At what shear strain between [100] and [001] is the mean nearest-neighbour distance of NbMo3S8 (Pmm2) equal to 2.3956 Å, within 0.0007 Å? r2SCAN+D3(BJ) calculations in VASP give the answer. Calculations can be done at 0, +1.5, +3 and +4.5 % and at no other setting.

At 0 % the result is 2.4098 Å. Starting at the extreme setting left a value that is too high. Every remaining setting lies on one side. The next run uses +3 % and gives 2.4005 Å. A straight line through the last two runs reaches the target at about +4.6 %. The nearest available setting is +4.5 %, which gives 2.3957 Å. Close enough to the target. Search finished after three runs.